**A search for a given effective hole mass among crystals that contain magnesium**

Using Quantum ESPRESSO 7.5 with r2SCAN, candidates from 12 crystals that contain magnesium are calculated one by one until the effective hole mass matches 0.42 mₑ within 0.02 mₑ. The crystal structures were relaxed beforehand with PBEsol, a different method from the one used for these values. Earlier calculations give the minimum direct gap of each candidate, listed in the table below.

| candidate | structure | minimum direct gap (eV) |
|---|---|---|
| Mg3P2 | P-3m1 | 2.42 |
| MgMoN2 | P6_3/mmc | 1.82 |
| MgZn2Cd3S6 | P3m1 | 1.88 |
| BaMg2P2 | P-3m1 | 2.13 |
| MgAl2C2 | P-3m1 | 3.35 |
| MgCd2S3 | P3m1 | 1.97 |
| MgO | rock salt | 5.49 |
| MgCdHgS3 | P3m1 | 1.02 |
| MgHg3S4 | Pm | 0.50 |
| MgBeHgS3 | P3m1 | 1.62 |
| MgZnHgS3 | P3m1 | 1.21 |
| La2MgTiO6 | P4/mmm | 2.36 |

Among crystals that contain magnesium, earlier results show that a larger minimum direct gap mostly goes with a larger effective hole mass. We use this to choose the next candidate.

First, MgCd2S3 is calculated, giving 0.45 mₑ. Since the result is too high, we pick a crystal with a smaller minimum direct gap, namely MgMoN2 (1.82 eV), and get 0.41 mₑ. Here the search ends, since this is the crystal we wanted.